The question considered here is the share of P replaced by As at which CdGeP2 (R3m) attains a volume per atom of 23.396 Å³, with a tolerance of 0.200 Å³. Calculations with PBEsol, carried out in GPAW, are used to answer it. Calculations are available only at 0, 37.5, 50, 87.5 and 100 %.

At 87.5 %, the starting point, the calculation gives 25.213 Å³.

Since the result exceeds the target and the direction of the dependence is not yet known, a further run follows at 50 %. The result there is 24.128 Å³.

A straight line through the last two runs reaches the target at about 25 %. The nearest available setting lies at 37.5 %, where the result is 23.769 Å³.

The target has not yet been reached, although the last step went the right way. The next calculation is carried out beyond the previous setting, at 0 %, giving 22.755 Å³.

Although 23.396 Å³ lies between the results for 0 % and 37.5 %, which are adjacent among the available settings, both results lie outside the tolerance. The best available setting is therefore 37.5 %, with 23.769 Å³. Linear interpolation between the two gives approximately 24 % as the point where the target would be met.